Solving for pressure: the density of BaSn2PbO6 (Pmm2)

The task: find the pressure at which BaSn2PbO6 (Pmm2) has a density of 8.189 g/cm³, to within 0.040 g/cm³. We compute with TPSS in VASP. The set of possible settings consists of 0, 4, 8 and 16 GPa and nothing in between.

We start at 8 GPa and obtain 8.370 g/cm³. We know that pressure raises the density. With the current value too high, this points to 0 GPa, which yields 7.963 g/cm³. A linear estimate puts the target at about 4.4 GPa. The closest available setting is 4 GPa, which yields 8.177 g/cm³. With this run the target 8.189 g/cm³ is met within the tolerance. The search is complete after three runs.

The following table collects the runs in the sequence in which they are carried out.

```
pressure (GPa)  density (g/cm³)
8                         8.370
0                         7.963
4                         8.177
```